Here I determine, with PET-OMat-S calculations in UPET, the biaxial strain in the (0001) plane at which Co3NiSi3Ge (R3) has a mean nearest-neighbour distance of 2.3071 Å within 0.0020 Å. My calculations cover -2, -1, 0, +1 and +2 % and nothing else.

I start at 0 %, which gives 2.3277 Å. So far the result is too high, and stretching a crystal usually moves its atoms apart. I therefore tried -1 % next and got 2.3179 Å. A linear estimate gives about -2.1 %. The nearest setting to that is -2 %, where the result is 2.3081 Å. That is close enough to the target of 2.3071 Å, and the search ends here.

All runs mentioned so far are summarized below, in the order they were done.

| strain (%) | mean nearest-neighbour distance (Å) |
|---|---|
| 0 | 2.3277 |
| -1 | 2.3179 |
| -2 | 2.3081 |